# Target minimum optical phonon frequency for ZnPt (P4/mmm): search over biaxial strain in the (001) plane

We search for the biaxial strain in the (001) plane that brings the minimum optical phonon frequency of ZnPt (P4/mmm) to 144.28 cm⁻¹, allowing 0.30 cm⁻¹, using PBE in VASP 6.6.1. The available runs cover -2, -1, 0, +1 and +2 % and no other settings.

Starting from 0 %, the calculation returns 147.82 cm⁻¹.
Too high, but a single run does not tell us the direction. At −2 % the result is 143.58 cm⁻¹.
The results at −2 % and 0 % bracket the target. A run at −1 %, between the two, yields 145.21 cm⁻¹.
Neither −2 % nor −1 % meets the tolerance, although the target of 144.28 cm⁻¹ lies between their results and the two settings are neighbours. The closest result is 143.58 cm⁻¹, from −2 %. Drawing a straight line between both results gives about −1.6 % for the target.